# Tuning the band gap of ZnTe (zinc blende) by strain along [111] under uniaxial stress

The task is to locate the strain along [111] under uniaxial stress for which the band gap of ZnTe (zinc blende) equals 0.990 eV, with a tolerance of 0.006 eV. All runs use LDA in GPAW 26.7.0. The calculations start from structures previously relaxed with r2SCAN. Runs can be carried out at 0, +0.5, +1 and +1.5 %, and at no other settings.

The first run, at 0 %, gives 1.056 eV.

Because the opening run at the extreme end of the range already produced a value above the target, the search could move in one direction only. At +1 % the result was 1.002 eV.

Although the last step went the right way, it fell short, so the next run is made further on at +1.5 %. It yields 0.974 eV.

The target 0.990 eV falls between the results for +1 % and +1.5 %, which are adjacent settings. Both miss the tolerance. Closest: +1 %, at 1.002 eV. A straight line between the two results crosses the target near +1.21 %.